Finding the right strain along [001] under uniaxial stress for the Fermi velocity of FeNiPt2 (P4/mmm)

We looked for the strain along [001] under uniaxial stress that brings the Fermi velocity of FeNiPt2 (P4/mmm) to 3.33 ×10⁵ m/s, with a tolerance of 0.01 ×10⁵ m/s, using PBE in VASP 6.6.1. The calculations could be done at -2.4, -1.2, 0, +1.2 and +2.4 % only.

The run at 0 % comes out at 3.48 ×10⁵ m/s. The value is above the target, but from a single run we do not know in which direction to move. A second run at +2.4 % gives 3.55 ×10⁵ m/s.

This moved away from the target, so the next run is on the other side, at -1.2 %: 3.41 ×10⁵ m/s. From a straight line through the last two runs we expect the target at about -3.3 %. The nearest setting is -2.4 %, giving 3.33 ×10⁵ m/s. This meets the target of 3.33 ×10⁵ m/s within the tolerance, which ends the search.